# Adjusting share of Ge replaced by C to reach a chosen Debye temperature in SiGe (zinc blende)

Target: a Debye temperature of 853.9 K for SiGe (zinc blende), within 30.0 K. To get there, the share of Ge replaced by C is changed and each run is calculated in UPET with PET-MAD-S 1.6. We can set up runs at 0, 25, 50, 75 and 100 % and at no other setting.

Starting at 0 %, the calculation gives 414.5 K. With the first run at the end of the range and the result too low, the search can only go one way. 50 % comes next and gives 583.2 K. Moving further in the same direction, to 75 %, gives 842.7 K. This meets the target of 853.9 K. Search ends.

In the order they were carried out, the runs were as follows.

```
share replaced (%)  elastic Debye temperature (K)
0                                           414.5
50                                          583.2
75                                          842.7
```